**Targeting a prescribed electron affinity of AgGaS2 (I-42d) via the thickness of a film with (110) faces**

We determine the thickness of a film with (110) faces at which the electron affinity of AgGaS2 (I-42d) reaches 4.196 eV within 0.030 eV, using r2SCAN calculations in VASP 6.6.1. Crystal structures were relaxed beforehand with PBEsol. Calculations are available only at the following settings: 4, 8, 12 and 16 Å.

The first setting, 8 Å, yields 4.010 eV. The result is below the target. A single run does not indicate the direction, so 16 Å is tested next, giving 4.213 eV. As this is within tolerance of the target value, no further runs are needed.